## Finding a crystal with a given surface energy among films that contain zinc

The search runs over 10 films that contain zinc. The target surface energy is 0.27 J/m², within 0.03 J/m². One candidate at a time gets an r2SCAN+D4 calculation in the unnamed code. We start from what earlier calculations give us. That is the mean nearest-neighbour distance of every candidate, listed below.

```
candidate	crystal structure	film	mean nearest-neighbour distance (Å)
Zn2Cd2SeS3(11-20)	R3m	6.0 Å	2.37
MgZnO2(110)	P4/mmm	12.7 Å	2.11
ZnTe(110)	zinc blende	13.1 Å	2.60
ZnSb2(001)	Pa-3	16.4 Å	2.70
ZnHgO2(11-20)	P3m1	5.1 Å	1.90
Mg2Zn3Te5(010)	R3m	6.6 Å	2.63
ZnCd3O4(010)	C2/m	4.9 Å	2.03
SrZnO2(010)	Pnma	6.6 Å	2.04
ZnCdO2(110)	P4/mmm	9.0 Å	2.16
ZnHgSe2(100)	Pna2_1	14.3 Å	2.46
```

Here is a rule of thumb for films that contain zinc. When the mean nearest-neighbour distance is larger, the surface energy is mostly lower. Earlier results support this, and we use it to choose.

We start with Mg2Zn3Te5(010). The result is 0.41 J/m². Above target. We go to ZnSb2(001), with its larger mean nearest-neighbour distance of 2.70 Å, and get 0.29 J/m². So ZnSb2(001) is the answer. Its value of 0.29 J/m² lies within the tolerance.